Among 12 crystals that contain gallium, one with a band gap of 3.09 eV, within 0.10 eV, is sought. Candidates are calculated one at a time with r2SCAN in VASP. Geometries come from a prior relaxation with PBE. The mean atomic mass of each candidate is already known:

```
candidate    structure  mean atomic mass (u)
Sc2GaInN4        I-4m2                 41.31
ScGa         CsCl type                 57.34
La2GaAgAu4        R-3m                155.41
AlGa2InSb4         R3m                 96.04
GaMo4Se8         F-43m                 83.48
GaIn2As2N         Imm2                 77.20
La2GaFeO6          R-3                 49.94
Ga2SiGeO7           Cm                 32.01
YAl3Ga2N6           Cm                 32.78
Al2Ga2InAs5        R3m                 68.28
AlGaCu2O4         P2/m                 35.97
GaAl3As4         P-43m                 56.29
```

Earlier results for crystals that contain gallium link mean atomic mass and band gap: where the mean atomic mass is higher, the band gap is mostly smaller. This rule guides the search.

First up is Sc2GaInN4, with a result of 1.93 eV. Too low, so the search moves to a lower mean atomic mass. Ga2SiGeO7, at 32.01 u, gives 3.12 eV. It is therefore the crystal that was sought, and no further candidates need checking.